To determine which of 10 crystals of four elements has a maximum zone-centre phonon frequency without LO shift of 152.6 cm⁻¹ (tolerance 20.0 cm⁻¹), successive PBEsol calculations were performed in VASP, one candidate at a time. The volume per atom of each candidate, as obtained in earlier calculations, appears in the table below.

| candidate | structure | volume per atom (Å³) |
|---|---|---|
| BeCd3Se2S2 | P3m1 | 23.62 |
| ZrTiMoN3 | I4mm | 10.42 |
| Ca2AuBrO2 | R-3m | 19.45 |
| SiGePbC | P3m1 | 19.73 |
| FePdAs2Se2 | P2_1 | 16.66 |
| CdSnPbCl6 | P312 | 27.91 |
| Li4BN2Cl | P4/mmm | 17.12 |
| Sc2AlInN4 | I-4m2 | 10.96 |
| HfTiSe2S2 | C2 | 27.43 |
| CsNaPb2Br6 | P4/mmm | 40.25 |

The selection relied on a trend seen in earlier results for crystals of four elements, in which a larger volume per atom usually accompanies a lower maximum zone-centre phonon frequency without LO shift.

The search started with Li4BN2Cl, yielding 1660.8 cm⁻¹. The result lies above the target. The next candidate, CsNaPb2Br6, has a larger volume per atom (40.25 Å³) and gave 163.2 cm⁻¹. This crystal thus satisfies the target of 152.6 cm⁻¹ and concludes the search.